**Search over biaxial strain in the (0001) plane for the mean nearest-neighbour distance of ScAl6InN8 (R-3m)**

Target: mean nearest-neighbour distance of 2.0980 Å for ScAl6InN8 (R-3m), within 0.0020 Å. Setting to vary: biaxial strain in the (0001) plane. Calculations with PBE in VASP 6.6.1. Settings are limited to -1, 0, +1 and +2 %. Other values cannot be run.

First calculation at +2 % gives 2.1113 Å. +1 % is next, because stretching a crystal usually moves its atoms apart and the value so far is too high. It gives 2.0984 Å. The result is within the tolerance. The search is finished after two runs.